Lattice parameter a of Pt2SiGe (Pmc2_1) as a function of share of Pt replaced by Pd

Pt2SiGe (Pmc2_1): vary share of Pt replaced by Pd until the lattice parameter a is 3.650 Å (tolerance 0.009 Å). Calculated with PBEsol using VASP 6.6.1. Runs are available only at 0, 25, 50, 75 and 100 %.

Run 1, at 25 %: 3.626 Å. Value too low. Probe at 0 % to find the direction: 3.655 Å. The result is close enough to 3.650 Å. Search ends.